Goal: find the uniaxial strain along x at which BN (P6_3/mmc) has a pressure of −4.45 GPa, within 0.40 GPa. We use PBEsol calculations in the unnamed code. The data set covers +0.6, +1.2, +1.8, +2.4 and +3 % and no other settings.

At +3 %, the first run gives −10.37 GPa. The value so far is too low. Since stretching a crystal lowers the pressure in it, the next run uses +2.4 %. It gives −8.44 GPa. A linear estimate places the target at about +1.16 %. So the next run is at +1.2 %, which gives −4.37 GPa. This matches the target of −4.45 GPa within the tolerance. The search stops after three runs.